Among 13 point defects in crystals that contain niobium, a crystal with a change in volume per atom of 5.29 %, within 0.20 %, was sought by calculating the change in volume per atom of one candidate after another with PBE+D3(BJ) in GPAW. The distance to the site's neighbours of each candidate is known from earlier calculations and is listed in the following table.

| candidate | crystal structure | defect | mean distance to neighbours (Å) |
|---|---|---|---|
| NbSeSBr2 | C2/m | Sb-doped, cell of 30 atoms | 2.52 |
| NbWSeS3 | P3m1 | 8.33% As | 2.55 |
| NbMo3SeS7 | P3m1 | Sb-doped, cell of 36 atoms | 2.94 |
| Ta3NbSe8 | P-6m2 | 4.17% I | 2.81 |
| TiNbSn2S8 | P3m1 | 12.5% As | 2.63 |
| NbMoSe4 | P-6m2 | Ta-doped, cell of 24 atoms | 2.57 |
| NbTeS | P-6m2 | Bi-doped, cell of 24 atoms | 2.92 |
| Nb2W2Se5S3 | P3m1 | 20% Cl | 2.52 |
| NbWSe2S2 | P-6m2 | Mo-doped, cell of 24 atoms | 2.44 |
| NbWS4 | P-6m2 | 25% Sb | 2.99 |
| NbMoSeS3 | P3m1 | 16.7% Cl | 2.55 |
| NbWTe2Se2 | P-6m2 | Ta-doped, cell of 24 atoms | 2.77 |
| NbS2 | R3m | 7.14% Cl | 2.54 |

In earlier results for point defects in crystals that contain niobium, the distance to the site's neighbours and the change in volume per atom mostly rise together, and this relation guided which candidate came next. Starting with Ta3NbSe8 with 4.17% I, the calculation gives a change in volume per atom of 1.68 %. Since the value falls short of the target, the next candidate is NbWS4 with 25% Sb, whose distance to the site's neighbours is larger at 2.99 Å. Its result is 5.37 %. This crystal is therefore the one that was sought, and the search ended there.